Crystals of space group P4/m: locating a target mean nearest-neighbour distance

The target is a mean nearest-neighbour distance of 2.846 Å, within 0.040 Å, among 14 crystals of space group P4/m. Each candidate is calculated in turn with PBEsol, using the unnamed plane-wave code. The table lists the candidates with their known mean atomic masses.

\begin{tabular}{lr}
\hline
candidate & mean atomic mass (u) \\
\hline
Ti4NbRu5 & 78.97 \\
Ta2In3 & 141.27 \\
LuYB4C4 & 35.52 \\
Li2TiWO6 & 34.16 \\
Ga3Mo2 & 80.21 \\
Li2WGeO6 & 36.63 \\
CrReS6 & 53.82 \\
BaSrCa8 & 54.56 \\
NbAl4Ru5 & 70.62 \\
Te3SeO12 & 40.86 \\
Ta2Ga3 & 114.21 \\
LuYAl4C4 & 41.98 \\
Li2NbBiO6 & 41.18 \\
CrReTe6 & 125.48 \\
\hline
\end{tabular}

Within crystals of space group P4/m, earlier results link a higher mean atomic mass to a larger mean nearest-neighbour distance in most cases, which guides the choice of candidates.

Li2TiWO6 comes first. Its mean nearest-neighbour distance is 1.984 Å. Since the result falls short of the target, Ti4NbRu5 follows, its mean atomic mass being higher at 78.97 u. The result is 2.637 Å. The value is below the target. A candidate with a higher mean atomic mass, Ga3Mo2 at 80.21 u, gives 2.549 Å. Contrary to the rule of thumb, Ga3Mo2 lands further from the target. Other factors besides mean atomic mass play a part. With the result too low, CrReTe6 is chosen for its higher mean atomic mass of 125.48 u. It returns 2.571 Å. With the result too low, Ta2In3 is chosen for its higher mean atomic mass of 141.27 u. It returns 2.872 Å. That value meets the target of 2.846 Å, so this crystal is the one looked for.